Among 10 crystals of space group Cm, one with a density of 3.98 g/cm³ to within 0.20 g/cm³ was sought. Candidates were calculated one at a time with PBE+D3(BJ) in VASP. Already available for all candidates is the mean atomic mass, as listed here.

| candidate | mean atomic mass (u) |
|---|---|
| GaB3PN3 | 21.89 |
| NbWS4 | 67.50 |
| ZrHf3Te4S4 | 105.44 |
| WMoTe2S2 | 99.85 |
| WMoTe3S | 115.77 |
| TaW3S8 | 82.41 |
| WMo3Se2S6 | 68.50 |
| Bi4Te3S3 | 131.49 |
| InBiSb4Te9 | 130.62 |
| ZrHf3N4Cl4 | 68.71 |

Since, for crystals of space group Cm, a higher mean atomic mass has mostly been found together with a higher density, this trend served as a guide for the choice.

For WMo3Se2S6, the first candidate, the result is 6.34 g/cm³.

As the value is above the target, GaB3PN3 is chosen next for its lower mean atomic mass of 21.89 u, and it gives 3.18 g/cm³.

Since the value is below the target, the next choice is NbWS4, whose mean atomic mass is higher at 67.50 u. The result is 6.31 g/cm³.

No crystal meeting the criterion was found. Taken together, the computed results and the search rule place the required mean atomic mass between 21.89 u and 67.50 u, and none of the candidates not yet computed lies in this window. The nearest value obtained was 3.18 g/cm³, for GaB3PN3.